I search 9 crystals of space group R3m for a band gap of 1.3 eV, within 0.1 eV. Each candidate gets its own PBEsol calculation in FLEUR MaX-R8.1. Before these calculations, PBE serves to relax the crystal structures.

Here is the known mean atomic mass of every candidate.

| candidate | mean atomic mass (u) |
|---|---|
| YSc2Al2N5 | 30 |
| Mg2Zn3O5 | 32 |
| Ga3InSb4 | 101 |
| Al2AsP | 40 |
| B2PN | 17 |
| GdY2Fe9 | 70 |
| SrTiO3 | 37 |
| In2SbAs | 107 |
| Si3Ge7 | 59 |

Earlier results for crystals of space group R3m show that those with a higher mean atomic mass mostly have a smaller band gap, and I use that to guide the choice.

My first calculation is for Ga3InSb4 and gives 0.0 eV. That is too low, so I take a crystal with a lower mean atomic mass next: Al2AsP, whose mean atomic mass is 40 u. It gives 1.3 eV. This meets the target 1.3 eV within the tolerance, and the search ends with this crystal.